**Finding the biaxial strain in the (0001) plane that gives HfNb3O8 (R-3m) a chosen density**

The aim is to find the biaxial strain in the (0001) plane at which HfNb3O8 (R-3m) has a density of 8.063 g/cm³, to within 0.010 g/cm³. Each trial setting is calculated with PET-OMAD-S using UPET. Runs are available at -2, -1, 0, +1 and +2 % and at no other settings.

A first calculation at 0 % returns 7.936 g/cm³. The value obtained so far is too low. Since stretching a crystal usually lowers its density, the next run uses -1 %, which gives 7.999 g/cm³.

A straight line through the last two runs reaches the target at about -2.0 %. The nearest available setting is -2 %, which gives 8.061 g/cm³. This is within the tolerance, so the search is complete.